From a set of 13 crystals that contain germanium, a crystal with a minimum direct gap of 3.08 eV is sought, with a tolerance of 0.10 eV. The minimum direct gap is computed for one candidate at a time using r2SCAN+rVV10 in VASP 6.6.1. The crystal structures used in these calculations had previously been relaxed with PBE.

The known values of mean atomic mass for the candidates are given below.

```
candidate	structure	mean atomic mass (u)
Si2GeN4	Pm	26
GeSnO4	Cmmm	43
Si5Ge3	P3m1	45
GeSn3O8	I-42m	46
ZrGe3O8	Amm2	36
Hf2SiGeO8	Cmm2	49
Li4SiGeS6	Cm	27
Si3Ge	R3	39
Ge3SnO8	C2/m	39
SiGe3	P6_3mc	61
Mg2Ge3O8	P6_3mc	30
ZrTi2GeO8	P-1	32
Mg2GeSnO6	R3	34
```

The selection of candidates is guided by earlier results for crystals that contain germanium, in which a higher mean atomic mass mostly goes with a smaller minimum direct gap.

For ZrTi2GeO8, the first crystal considered, the calculation gives 1.81 eV. As the result is too low, a candidate with a lower mean atomic mass is taken next. For Si2GeN4 (26 u), the calculation gives 4.09 eV. Fitting a straight line to the last two points gives a mean atomic mass of roughly 29 u for the target. Among the candidates left, Mg2Ge3O8, with 30 u, is closest. Its result is 3.13 eV. This crystal meets the criterion, and no further candidates need to be examined.